The question is at which share of Zn replaced by Mg the lattice parameter a of Zn2CdHgSe4 (Pmm2) reaches 4.1950 Å, within 0.0070 Å. Calculations with PET-MAD-S 1.6 in UPET 0.3.1 answer it. Calculations are available only at 0, 25, 50, 75 and 100 %, so the answer must be chosen from these settings.

Starting at 0 % gives 4.1520 Å.

A value below the target at the extreme first setting leaves only the settings on one side. Of these, 25 % comes next and yields 4.1909 Å.

The target of 4.1950 Å is thereby reached within the tolerance, after two runs in total.